The question is which pressure brings the density of TiAl (P4/mmm) to 4.49 g/cm³, within 0.03 g/cm³. Calculations with PBEsol in Quantum ESPRESSO answer it. The set of possible settings is limited to 0, 5, 10, 15 and 20 GPa.

The search starts at 0 GPa. The result is 3.94 g/cm³. The value so far is too low. It is known that pressure raises the density. This points to 10 GPa. The run there gave 4.24 g/cm³. A straight line through the last two results points to roughly 18.3 GPa. The next run uses 20 GPa, the nearest setting. It yields 4.49 g/cm³. This is within the tolerance. The search ends.